**Biaxial strain in the (001) plane and the mean nearest-neighbour distance of Cs2PdI6 (I4/mmm)**

The target was a mean nearest-neighbour distance of 3.0253 Å, within 0.0007 Å, for Cs2PdI6 (I4/mmm), to be reached by choosing the biaxial strain in the (001) plane. The calculations were done with PBEsol in CP2K 2026.2. The settings open to the runs were limited to -1, -0.5, 0, +0.5 and +1 %.

The search began at +0.5 %, which gave 3.0219 Å. At this point the result was too low. It is known that stretching a crystal usually moves its atoms apart, so the search moved to +1 %. This gave 3.0255 Å. The run at +1 % gave 3.0255 Å, close enough to 3.0253 Å, so no further runs were made. The search took two runs.